Finding the strain along [111] under uniaxial stress that gives BeS (zinc blende) a set minimum optical phonon frequency

The minimum optical phonon frequency of BeS (zinc blende) depends on the strain along [111] under uniaxial stress. We look for the setting that gives 559.6 cm⁻¹, within 2.0 cm⁻¹. Each run uses PBEsol in GPAW 26.7.0. The runs exist for -3, -1.5, +1.5 and +3 %, and for no other settings.

Run one uses -3 % and yields 584.8 cm⁻¹. The first run used a setting at one end of the range and gave a value that is too high. Only settings on one side remain. The next run therefore uses -1.5 %, which gives 581.3 cm⁻¹. The last step goes the right way but not far enough. We move on to +1.5 %. It gives 559.9 cm⁻¹. This meets the target of 559.6 cm⁻¹. The search ends.